For Ta3WO8 (Cmmm), the biaxial strain in the (001) plane is sought at which the mean nearest-neighbour distance equals 2.063 Å within a tolerance of 0.001 Å. The calculations are done with PET-OMat-S in UPET. A run may be performed at each of the settings 0, +1, +2 and +3 %, but at no other setting.

Starting at 0 %, the calculation gives 2.035 Å. The result so far is too low, and since stretching a crystal usually moves its atoms apart, the setting +1 % is the appropriate next step. It gives 2.043 Å.

The straight line through the two most recent results meets the target at roughly +3.5 %. At +3 %, the nearest setting available, the result is 2.063 Å. This lies within the tolerance of the target value, and no further runs are needed.

The following table records each of the runs described above, in the order in which they were made.

```
strain (%)  mean nearest-neighbour distance (Å)
0                                         2.035
1                                         2.043
3                                         2.063
```